# Biaxial strain in the (100) plane required for a target mean nearest-neighbour distance of TaWN2 (Pmm2)

The biaxial strain in the (100) plane is sought at which TaWN2 (Pmm2) has a mean nearest-neighbour distance of 2.2107 Å within 0.0020 Å. Each run is a PBE calculation in VASP. The accessible settings are limited to -3, -1.5, 0, +1.5 and +3 %.

First run: 0 %, with 2.2174 Å.

With the value too high and given that stretching a crystal usually moves its atoms apart, the next run uses -1.5 %. It gives 2.2057 Å. Between the neighbouring settings -1.5 % and 0 %, the results pass the target 2.2107 Å without either coming within the tolerance. Setting -1.5 % comes closest, with 2.2057 Å. By linear interpolation the target would be reached at about -0.9 %.